# Finding a crystal with a target minimum direct gap among crystals that contain germanium

Among 14 crystals that contain germanium, the goal is a minimum direct gap of 1.877 eV, within 0.070 eV. Candidates are calculated individually with HSE03 using VASP. For the structures themselves, a relaxation with rev-vdW-DF2 was done first, and these calculations start from it.

Here is the mean atomic mass of every candidate, which is already available.

```
candidate	mean atomic mass (u)
Ge3SnS4 (Pm)	58.10
Sc2Ge2Se5 (P-3m1)	70.00
Ge2Sb2Te5 (P-3m1)	114.09
GeSe (wurtzite)	75.80
GeSn3Se5S3 (P3m1)	76.65
GeSb2Te4 (R3m)	118.08
GeSb2Te2Se2 (R3m)	104.18
GeBi4Te7 (P-3m1)	150.15
Sc2Ge2S5 (P-3m1)	43.94
GeBi2Te4 (R-3m)	143.00
GePbO2 (P4/nmm)	77.96
MgGeO2 (P4/nmm)	32.23
Sc2Ge2Te5 (P-3m1)	97.02
Ge3SnO4 (Pm)	50.07
```

To choose the next candidate, it helps that for crystals that contain germanium a higher mean atomic mass has mostly gone with a smaller minimum direct gap in earlier results.

Starting with GeSb2Te2Se2, the calculated minimum direct gap is 0.566 eV. Since the result is too low, I moved to a crystal with a lower mean atomic mass, namely MgGeO2 (32.23 u), which gives 1.883 eV. That is within tolerance, so this crystal is the answer to the search.